### A search among crystals that contain sulfur for a wanted minimum direct gap

The question is this. Which of 16 crystals that contain sulfur has a minimum direct gap of 1.0 eV, within 0.1 eV? The minimum direct gap is calculated for one candidate at a time, with PBEsol in GPAW. The crystal structures had been relaxed beforehand with PBE. We already know the mean atomic mass of all candidates. It is listed below.

| candidate | structure | mean atomic mass (u) |
|---|---|---|
| Mg3CdTe3S | Pmm2 | 75.0 |
| Li3PSe2S2 | Fmm2 | 34.2 |
| NbAlCd2S6 | R3 | 53.7 |
| Hg2PbSeS2 | P3m1 | 125.2 |
| LiBS2 | I-42d | 20.5 |
| Al2CdS4 | spinel | 42.1 |
| Ga2HgS4 | P-42m | 66.9 |
| ZrSeS | I2_12_12_1 | 67.4 |
| Be2TeS | P-4m2 | 44.4 |
| ZnCdHgS3 | P3m1 | 79.1 |
| Zn4Te2SeS | Pm | 78.5 |
| PbSO4 | Pmn2_1 | 50.5 |
| TeS2 | P4_32_12 | 63.9 |
| Na2SO4 | Fddd | 20.3 |
| GeSeS | I2_12_12_1 | 61.2 |
| PtS2 | Fd-3m | 86.4 |

Earlier results for crystals that contain sulfur show a pattern. Those with a higher mean atomic mass mostly have a smaller minimum direct gap. This guides the choice of candidates. The starting candidate is ZnCdHgS3. The value obtained is 0.3 eV. This is too low. The next candidate should have a lower mean atomic mass. We take TeS2, with a mean atomic mass of 63.9 u. It gives 1.0 eV. The calculation for TeS2 gives 1.0 eV, which meets the target of 1.0 eV. This required two runs.